Exercise: adjusting the biaxial strain in the (100) plane to set the density of ScAlN2 (P4/mmm)

For ScAlN2 (P4/mmm), which biaxial strain in the (100) plane gives a density of 4.02 g/cm³, to within 0.02 g/cm³? Calculations with PBEsol, run in ABINIT 10.8.3, will tell us. Calculations are possible at -2.4, -1.2, 0, +1.2 and +2.4 %, but not at any setting in between.

We start at 0 %, which gives 4.17 g/cm³. The current value is too high, and stretching a crystal usually lowers its density. This points towards +2.4 %, where the result is 4.01 g/cm³. As this falls within the tolerance, we stop the search, having made two runs in total.